Finding the biaxial strain in the (001) plane that gives Rb2SnO2 (P2_12_12_1) the wanted density

Using PBE in VASP 6.6.1, I search for the biaxial strain in the (001) plane at which the density of Rb2SnO2 (P2_12_12_1) equals 4.151 g/cm³, within 0.007 g/cm³. For this question, I am limited to -1.5, -1, -0.5 and 0 %.

I start with a run at 0 % and obtain 4.128 g/cm³. My result is too low at this point. Since stretching a crystal usually lowers its density, the next setting should be -0.5 %. It gives 4.164 g/cm³. Between the neighbouring settings -0.5 % and 0 % the result passes 4.151 g/cm³, but neither of them comes within the tolerance. Of the two, -0.5 % is closer, giving 4.164 g/cm³. If I draw a straight line between them, it meets the target at roughly -0.32 %.